The target is a maximum zone-centre phonon frequency without LO shift of 207.0 cm⁻¹, within 10.0 cm⁻¹, among 10 crystals of two elements. We evaluate the candidates singly with PW91 in GPAW. Each candidate comes with a known mean atomic mass, listed below.

```
candidate,structure,mean atomic mass (u)
AlNi,CsCl type,42.8
GaP,wurtzite,50.3
MgF2,fluorite,20.8
Ag3Pt,Cu3Au type,129.7
NbC,rock salt,52.5
Si2Ge,Imm2,42.9
InC,P6_3/mmc,63.4
LaSe,rock salt,108.9
AlPt,CsCl type,111.0
LaTe,rock salt,133.3
```

Earlier work on crystals of two elements shows the maximum zone-centre phonon frequency without LO shift mostly falling as the mean atomic mass rises, so candidates with a higher mean atomic mass are expected to have a lower maximum zone-centre phonon frequency without LO shift.

1. The first candidate is NbC, and its maximum zone-centre phonon frequency without LO shift comes out as 515.5 cm⁻¹.
2. Too high. The next candidate, LaTe, has a higher mean atomic mass (133.3 u) and yields 146.3 cm⁻¹.
3. From a linear estimate, the target lies at a mean atomic mass of about 120.0 u. Among the candidates left, AlPt is closest with 111.0 u, giving 204.2 cm⁻¹.

With this result the search finds its crystal and stops after three runs.